Locating the strain along [0001] under uniaxial stress at which GaBSbP (P3m1) attains a target density

We determine the strain along [0001] under uniaxial stress at which the density of GaBSbP (P3m1) reaches 4.911 g/cm³ within 0.008 g/cm³, using MACE-MPA-0 calculations in MACE. Calculations are available only at the following settings: -4.5, -3, -1.5 and 0 %.

Starting at 0 %, the calculation returns 4.861 g/cm³. The current value is too low. Since stretching a crystal usually lowers its density, the next run uses -3 % and gives 4.964 g/cm³. From a straight line through the last two runs, the target lies at about -1.5 %. The run at -1.5 %, the closest available setting, gives 4.912 g/cm³. This meets the target of 4.911 g/cm³ within tolerance, and the search stops.